# Biaxial strain in the (10-10) plane as a means to set the in-plane stress of Ti4C3 (R-3m)

At which biaxial strain in the (10-10) plane does the in-plane stress of Ti4C3 (R-3m) come to −2.581 GPa, within 0.500 GPa? This is answered with PBEsol in VASP. The available runs are limited to -3, -1.5, +1.5 and +3 %.

The first setting is −3 %. It gives −5.773 GPa. The result so far is too low. Since more stretching needs more tensile stress, the next setting is +1.5 %. It gives 2.154 GPa. By a linear estimate from the last two runs, the target lies at about −1.2 %. The next run is at −1.5 %, the closest setting. It gives −2.677 GPa. This is within the tolerance. The search ends here.

The following table gives every run in this section, in the order in which it was carried out.

```
strain (%),in-plane stress (GPa)
-3,-5.773
1.5,2.154
-1.5,-2.677
```